Biaxial strain in the (110) plane and the volume per atom of Hf3NbO8 (P-4m2)

The question here is at which biaxial strain in the (110) plane the volume per atom of Hf3NbO8 (P-4m2) comes within 0.030 Å³ of 10.968 Å³. I answered it with PET-MAD-S 1.6 calculations in UPET. Only the settings -1.6, -0.8, 0, +0.8 and +1.6 % are open to calculation here.

My first run was at 0 %, and the result is 10.898 Å³.

The current value is too low. From physics, stretching a crystal usually gives it more volume. The next setting is therefore +1.6 %, and there the value is 11.167 Å³.

Since the target falls between the results at 0 % and +1.6 %, the next run was at +0.8 %, between the two. The result is 11.031 Å³.

The target of 10.968 Å³ lies between the results for 0 % and +0.8 %, two neighbouring settings, but neither result is within the tolerance. The closer of the two is +0.8 %, with 11.031 Å³. A straight line between the two results reaches 10.968 Å³ at about +0.42 %.